**Screening crystals of four elements by formation energy**

I looked for one of 14 crystals of four elements with a formation energy of −0.470 eV/atom within 0.100 eV/atom, calculating the candidates one by one with PBEsol in VASP. Here are the candidates with their mean atomic mass, which we already know:

| candidate | structure | mean atomic mass (u) |
|---|---|---|
| Y3Sc2AlN6 | Cm | 39.0 |
| K2AgWBr6 | Fm-3m | 84.9 |
| Zn4TeSeS2 | I-42m | 66.5 |
| Ga3In2BSb6 | Pmm2 | 98.3 |
| Hf2SiGeO8 | I-4m2 | 48.8 |
| YGaIn4N6 | Cm | 58.5 |
| GdAlGa2O6 | R3 | 42.0 |
| ZrTi2PdSi4 | Pmmm | 50.7 |
| NiCu4Au3Sn4 | Amm2 | 114.9 |
| CoNiPtRu | P4mm | 103.4 |
| CdAg2GeTe4 | I-42m | 113.9 |
| Ni4Pt4Ge3Sn5 | Pm | 114.2 |
| LiFe6SiGe3 | R3m | 53.5 |
| ZrHfNb2W2 | Imm2 | 137.2 |

Past results for crystals of four elements show the mean atomic mass and formation energy rising together for the most part, with a higher mean atomic mass generally meaning a higher formation energy. That shaped the order of the search.

The search began with LiFe6SiGe3, giving −0.280 eV/atom. With the result too high, I turned to Hf2SiGeO8, which has a lower mean atomic mass (48.8 u), and obtained −3.013 eV/atom. The value falls short, which calls for a higher mean atomic mass. ZrTi2PdSi4, with 50.7 u, gave −0.553 eV/atom. This crystal fits the target, so no further candidates needed checking.